Finding the right ionisation energy among films with (001) faces

Our candidates are 10 films with (001) faces. The goal is an ionisation energy of 5.148 eV, within 0.090 eV. Each calculation uses PBEsol in VASP and covers one crystal. Before these calculations, the structures had been relaxed with PBE.

First, the band gap of every candidate. Earlier calculations give these values:

```
candidate     crystal structure             film  band gap (eV)
Ge(001)                P4_32_12  5.4 Å, H-capped           1.74
KBr(001)              rock salt            6.7 Å           4.33
CeO2(001)              I4_1/amd            5.9 Å           1.31
BiF3(001)                  Pnma            7.6 Å           4.36
In2WO6(001)            P4_2/mnm           19.3 Å           1.24
HfO2(001)              I4_1/amd           13.2 Å           3.47
ZrO2(001)                P2_1/c            5.3 Å           3.89
GeTe(001)                  Pnma            6.4 Å           0.65
ZrTiO4(001)                P2_1           10.3 Å           2.63
Na3AsS4(001)            P-42_1c            7.2 Å           2.15
```

Among films with (001) faces, a larger band gap mostly goes with a higher ionisation energy, according to earlier results. That helps us pick the next candidate.

The first candidate is GeTe(001). Its ionisation energy comes out as 4.872 eV.

Too low. The next candidate should have a larger band gap. We choose In2WO6(001), whose band gap is 1.24 eV, and get 4.814 eV.

This is further from the target than before, even though In2WO6(001) was chosen by the rule of thumb. Clearly the band gap is not the only thing that matters. We keep going. We are below the target. So we look for a larger band gap. Ge(001), at 1.74 eV, gives 5.185 eV.

So the search ends here, after three runs. This is the crystal we wanted.